# The strain along [1-100] under uniaxial stress at which AlN (wurtzite) attains a chosen minimum direct gap

We ask at which strain along [1-100] under uniaxial stress the minimum direct gap of AlN (wurtzite) reaches 4.148 eV, within 0.008 eV, and answer this with LDA calculations in Elk. The crystal structures had been relaxed with PBEsol before these calculations. Runs are available at -0.5, 0, +0.5 and +1 % and at no other settings.

A first run at -0.5 % returns 4.236 eV. Because the first run was already at a limit of the range and came out too high, the remaining choices all fall on one side. 0 % was next in line and produced 4.200 eV. The linear estimate based on the last two runs is about +0.72 %. Running at +0.5 %, the nearest setting on offer, gives 4.164 eV. The result moved toward the target without reaching it, so the next run goes further, to +1 %. It yields 4.126 eV. The search ends without a match. Settings +0.5 % and +1 % are neighbours, and their results bracket the target of 4.148 eV without either falling within the tolerance. The closest is +0.5 %, with 4.164 eV. Interpolating linearly between them puts the target at roughly +0.71 %.

The runs are gathered below, in the same order in which they were performed.

```
strain (%),minimum direct gap (eV)
-0.5,4.236
0,4.200
0.5,4.164
1,4.126
```